Screening of crystals of four elements for a target formation energy

Which of 11 crystals of four elements has a formation energy of -0.58 eV/atom, within 0.08 eV/atom? Candidates were calculated one at a time using PBEsol in VASP 6.6.1.

Known values of the mean atomic mass for the candidates are tabulated below.

\begin{tabular}{lr}
\hline
candidate & mean atomic mass (u) \\
\hline
ZrTiGe2O6 (Pmm2) & 38.03 \\
Cs2Rb2IN (Pm) & 96.28 \\
CuSiH2O4 (Pm) & 19.71 \\
Lu2ScNbO7 (Cm) & 54.53 \\
AlGa3BiAs3 (Amm2) & 83.74 \\
KYCrO3 (Imm2) & 38.00 \\
Si2SnPbO8 (Pm) & 42.51 \\
MgScTe2I (P2/m) & 90.27 \\
Zn5Hg3SeS7 (P3m1) & 77.00 \\
Li2MnSiO4 (I-42m) & 20.11 \\
Cs2InCuCl6 (P-3m1) & 65.69 \\
\hline
\end{tabular}

The choice was guided by earlier results for crystals of four elements, among which a higher mean atomic mass mostly went with a higher formation energy. Run one was done for KYCrO3 and gave -2.19 eV/atom. The value was below the target. AlGa3BiAs3 followed, with a higher mean atomic mass of 83.74 u, and yielded -0.20 eV/atom. Drawing a straight line through the last two points gave a mean atomic mass of about 75.01 u. Zn5Hg3SeS7, with 77.00 u, was nearest among those left and yielded -0.53 eV/atom. This crystal fulfilled the target, -0.58 eV/atom, and the search ended after three runs.